**Which of the crystals of three elements has the wanted minimum direct gap**

This search looks among 11 crystals of three elements for one with a minimum direct gap of 3.8 eV, within 0.2 eV. Candidates are calculated one by one with PBEsol+D3(BJ) in VASP. The crystal structures were relaxed beforehand with another method, r2SCAN. The mean atomic mass is known for all candidates. It is listed below.

```
candidate         mean atomic mass (u)
Ca2SiO4 (I4/mmm)                  24.6
AgAuF4 (I4/mcm)                   63.5
CaCd2P2 (P-3m1)                   65.4
MgAl2O4 (spinel)                  20.3
SrGa2Se4 (Cccm)                   77.6
AlGaSe3 (C2/m)                    66.7
Al4GaAs5 (Cm)                     55.2
BeSnAs2 (I-42d)                   69.4
Al3GaO6 (R-3)                     24.7
Ga2TeSe2 (P1)                     85.0
In5AsP4 (Imm2)                    77.3
```

We choose candidates using a trend in earlier results for crystals of three elements. In these, the minimum direct gap is mostly smaller when the mean atomic mass is higher.

1. In5AsP4 is the first candidate. It gives 0.3 eV.
2. This is under the target. Next is Al3GaO6, with a lower mean atomic mass of 24.7 u. The result is 4.9 eV.
3. This is too high, so the next candidate has a higher mean atomic mass: AgAuF4, with 63.5 u. It gives 0.9 eV.
4. This is too low, so the next candidate has a lower mean atomic mass: Al4GaAs5, with 55.2 u. It gives 1.6 eV.

The search is complete, and it found nothing. Following the search rule, the wanted crystal should have a mean atomic mass from 24.7 u to 55.2 u. Not one of the untried candidates lies in this span. Over four runs, the closest value was 4.9 eV, for Al3GaO6.